**Biaxial strain in the (10-10) plane required for a specified strain normal to the plane in TaCu3Te3Se (R3m)**

This memo records a search for the biaxial strain in the (10-10) plane at which TaCu3Te3Se (R3m) has a strain normal to the plane of -0.64 %, within 0.10 %, using PET-OMat-S+D3(BJ) in UPET. The accessible settings are limited to -2.4, -1.2, +1.2 and +2.4 %.

Run 1 at -2.4 %: 1.30 %.

Status: too high. Because a crystal that is stretched in a plane usually gets thinner across it, the search moves to -1.2 %, which yields 0.65 %.

From a straight line through the two latest results, the target falls at roughly +1.2 %. The closest available setting is +1.2 %. It yields -0.62 %.

This is within tolerance of the target, and the search ends.